Searching among crystals that contain lanthanum for a given electronic permittivity

I wanted to find out which of 14 crystals that contain lanthanum had an electronic permittivity of 5.6, within 0.1. The candidates were calculated one at a time with PBE in VASP 6.6.1. The table below lists the minimum direct gap of each candidate, taken from earlier calculations.

```
candidate           minimum direct gap (eV)
CaLa2TiO6 (R-3)                         3.3
LaScSb2O6 (R3m)                         3.5
LaLuAl2O6 (Imm2)                        4.5
LaGa2BiO6 (P4/mmm)                      2.7
La2TiZnO6 (R-3)                         3.1
LaY2ScO6 (R3)                           4.4
Cs2NaLaCl6 (Fm-3m)                      4.7
LaYO3 (P2_1/m)                          4.1
La2YScO6 (Pm)                           3.6
LaTiBiO6 (P312)                         1.8
NaLaTi2O6 (Fm-3m)                       1.8
LaBiS3 (P3m1)                           1.6
LaAgO2 (R-3m)                           3.2
LaInS3 (P3m1)                           1.4
```

For crystals that contain lanthanum, earlier results had shown that a larger minimum direct gap mostly went with a lower electronic permittivity. The next candidate was chosen with this in mind.

The first candidate was CaLa2TiO6, with a calculated electronic permittivity of 5.1.

The value was too low. The next candidate therefore had a smaller minimum direct gap: La2TiZnO6, with 3.1 eV, which gave 5.6.

This matched the target of 5.6, and the search was stopped.